At which thickness of a film with (10-10) faces does HfSi (NiAs type) have a mean nearest-neighbour distance of 2.6529 Å? Tolerance 0.0010 Å. Runs use PBEsol in GPAW. We can compute at 6.4, 9.6, 12.8 and 15.9 Å and at no other settings.

First run at 12.8 Å: 2.6638 Å.
Too high. One run does not show which way to go. Second run at 15.9 Å: 2.6695 Å.
Wrong way. Tried the other side, at 9.6 Å: 2.6535 Å.
The result is within the tolerance. The search is finished after three runs.